The question is which strain along [001] under uniaxial stress brings the uniaxial stress of CsSnI3 (cubic perovskite) to −0.709 GPa, within 0.070 GPa. Calculations with r2SCAN in the unnamed plane-wave code answer it. The set of possible settings is limited to -1.6, -0.8, +0.8 and +1.6 %.

Starting at +0.8 % yields 0.311 GPa. So far the result is too high. Since more stretching needs more tensile stress, the next setting is −1.6 %. It gave −0.712 GPa. This is close enough to −0.709 GPa. The search is complete.